We ask at which share of Li replaced by Na the band gap of LiF (rock salt) reaches 10.282 eV, within 0.200 eV, and answer this with r2SCAN+rVV10 calculations in the unnamed code. Calculations are available only at the following settings: 0, 25, 75 and 100 %.

We begin at 100 %, where the calculation yields 7.290 eV. With the extreme setting already giving too low a value, the search can only proceed in one direction. The next run therefore uses 25 %, and the value it gives is 8.973 eV. The change was in the right direction but too small, so we go on to 0 % and obtain 10.380 eV. With the result now inside the tolerance, the search ends. It required three runs in all.